### Choice of the pressure for a given band gap of NaLi2Sb (Heusler)

We search for the pressure that brings the band gap of NaLi2Sb (Heusler) to 1.279 eV ± 0.005 eV. All runs use LAK in VASP. The available settings are 0, 2.5, 5 and 7.5 GPa. No other settings can be run.

The first run, at 2.5 GPa, gives 1.225 eV. The result falls short of the target. With one point the direction is unknown, so we try 5 GPa, which gives 1.260 eV. From a straight line through the last two points, the target lies at about 6.4 GPa. The run at 7.5 GPa gives 1.279 eV. This lies within the tolerance. The search stops here, after three runs.